The share of Zn replaced by Mg required for a chosen volume per atom in ZnTe (zinc blende)

Question: at which share of Zn replaced by Mg does the volume per atom of ZnTe (zinc blende) reach 29.398 Å³, within 0.200 Å³? We answer it with calculations using PET-OMat-S+D3(BJ) in UPET 0.3.1. The available settings are 0, 25, 50, 75 and 100 %. There are no runs at any other setting.

Starting point: 0 %, which gives 28.204 Å³.

We started at one end of the settings and landed too low. So the search continues on the only side left, with 25 %, giving 29.372 Å³.

Inside the tolerance. The search finishes after two runs.